### Finding the pressure that gives TiAl6Ni (C2/m) a chosen volume per atom

Using r2SCAN in VASP, we look for the pressure at which the volume per atom of TiAl6Ni (C2/m) equals 14.658 Å³ to within 0.060 Å³. Only the settings 0, 2.5, 5 and 10 GPa can be computed, and the search is restricted to these values.

At 0 GPa, the first calculation gives 14.772 Å³.

The result so far is too high, and pressure lowers the volume per atom. On that basis the search continues with 5 GPa, which returns 14.195 Å³.

The runs at 0 GPa and 5 GPa fall on either side of the target. We therefore run at 2.5 GPa, between them, and get 14.469 Å³.

Neither 0 GPa nor 2.5 GPa gives a result within the tolerance, although the target of 14.658 Å³ lies between them and they are adjacent among the available settings. The closer of the two is 0 GPa, with 14.772 Å³. Drawing a straight line between their results gives an estimate of about 0.9 GPa for the target.

The following table gathers the runs described so far, in the sequence in which they were made.

\begin{tabular}{lr}
\hline
pressure (GPa) & volume per atom (Å³) \\
\hline
0 & 14.772 \\
5 & 14.195 \\
2.5 & 14.469 \\
\hline
\end{tabular}